We look for the strain along [0001] under uniaxial stress that gives MoSeS (P-3m1) a volume per atom of 18.719 Å³, within 0.040 Å³. Each run is a PBE+D3(BJ) calculation in VASP 6.6.1. Runs were possible at a fixed set of settings only. These were 0, +1.5, +3 and +4.5 %.

At 0 %, the calculation gives 18.479 Å³. It is known that stretching a crystal usually gives it more volume. With the value too low, the search turns to +1.5 %. The result there is 18.732 Å³. That is within the tolerance, and the search ends.